We search for the pressure that brings the lattice parameter a of Ca2SiO4 (I4/mmm) to 3.6209 Å ± 0.0060 Å, using rMS-RPBEl in VASP. No settings other than 0, 4, 8 and 16 GPa can be run.

At 4 GPa, the first calculation yields 3.5858 Å.

The value so far is too low. Since pressure usually shortens the lattice parameters, the next run uses 0 GPa, which gives 3.6181 Å.

This meets the target within the tolerance, which ends the search.